The task: find the strain along [010] under uniaxial stress at which TiAl6W (C2/m) has a density of 5.330 g/cm³, give or take 0.006 g/cm³. Each trial is an r2SCAN calculation run in VASP. Only the settings -1.5, 0, +1.5 and +3 % are open to us, so we work with these.

Our first try is at 0 %, and it comes out at 5.409 g/cm³. So far the result is too high. Here it helps that stretching a crystal usually lowers its density. Following that, we move to +1.5 %, which gives 5.369 g/cm³. The last two runs define a straight line that meets the target at around +3.0 %. At +3 %, the closest setting, we get 5.328 g/cm³. That is close enough to the target of 5.330 g/cm³, and we can stop.

Here is the complete list of runs, in the order in which they were done.

```
strain (%)  density (g/cm³)
0                     5.409
1.5                   5.369
3                     5.328
```